The aim was to find the strain along [110] under uniaxial stress that brings the density of ZrHfO4 (P-4m2) to 8.333 g/cm³, within a tolerance of 0.008 g/cm³, on the basis of PBEsol calculations carried out in VASP. Runs can be carried out only at 0, +1, +2 and +3 %, with no intermediate settings.

The first run, at 0 %, gives 8.440 g/cm³. With the current value too high, the choice of the next setting follows from the fact that stretching a crystal usually lowers its density. Accordingly, +1 % is calculated next and yields 8.389 g/cm³. The linear estimate based on the last two runs is about +2.1 %, and the closest setting that can be used, +2 %, gives 8.335 g/cm³. This value is within the tolerance, so the search ends after three runs.